Calculations with PBEsol in VASP determine at which share of Zn replaced by Mg the volume per atom of ZnTe (zinc blende) comes to 30.71 Å³ within 0.30 Å³. The available settings are limited to 0, 25, 50, 75 and 100 %.

A first run at 75 % gives a value of 32.00 Å³. Since one run alone does not reveal the direction and the value is too high, we try 25 % next and obtain 29.27 Å³.

From a straight line through the two most recent runs, the target lies at roughly 51 %. At 50 %, the closest available setting, we find 30.62 Å³. This satisfies the tolerance, and the search concludes.

We summarize all of these runs in the table below, listed in the order in which they ran.

| share replaced (%) | volume per atom (Å³) |
|---|---|
| 75 | 32.00 |
| 25 | 29.27 |
| 50 | 30.62 |